To find out which thickness of a film with (001) faces gives MgH2 (rutile) a band gap of 4.162 eV, within 0.009 eV, we carry out a series of r2SCAN calculations in VASP 6.6.1. These calculations start from structures previously relaxed with PBE. Calculations are available only at the following settings: 6, 9, 12 and 15 Å.

The search opens with a run at 12 Å, which gives 3.991 eV. Being below the target, this result calls for a second run to find the trend. At 9 Å we obtain 4.009 eV.

That moved in the right direction without reaching the target. A run further on, at 6 Å, gives 4.157 eV. This is close enough to 4.162 eV to end the search, which took three runs in total.